The strain along [0001] under uniaxial stress is sought at which the minimum direct gap of ZnO (wurtzite) reaches 2.548 eV, within 0.005 eV. This is answered by calculations with HSE06@PBE in GPAW. The crystal structures were relaxed beforehand with PBEsol. This is a different method. The runs are limited to -2, -1, 0, +1 and +2 %.

At 0 %, a first value of 2.574 eV is obtained. This is too high. From one run, the direction is not known. So a second run is made at -2 %. It gives 2.620 eV. From a linear estimate, the target is expected near +1.1 %. So +1 % is used, as the closest setting. The result is 2.547 eV. The target of 2.548 eV is therefore reached within the tolerance. The search stops here.